For K2TaNbO6 (P4/mmm), the pressure is sought at which the minimum direct gap comes to 2.41 eV (within 0.01 eV). The runs use rSCAN in VASP. Structures had been relaxed with PBEsol before these calculations. The accessible settings are limited to 0, 2, 4 and 8 GPa.

The search starts at 0 GPa, which gives 2.38 eV. With the first run at the edge of the range already too low, the remaining candidates all lie on one side. The next is 4 GPa, with 2.44 eV. The last two runs give a linear estimate of about 2.0 GPa. At 2 GPa, the nearest available setting, the result is 2.41 eV. This matches the target of 2.41 eV within the tolerance, so the search ends after three runs.